Calculations with PBEsol in VASP were used to determine at which strain along [100] under uniaxial stress the uniaxial stress of LaYAu2Bi4 (P4mm) comes to 1.0 GPa, within 0.1 GPa. Runs are available at -2, -1, +1 and +2 % and at no other settings, which means the setting in question can only be one of these.

The first run, at +1 %, gives 0.5 GPa. It is known that more stretching needs more tensile stress. With the current value too low, this pointed the search toward +2 %, and the run there gave 1.0 GPa. Since the value is within the tolerance, the search ends at this run, having used two runs in total.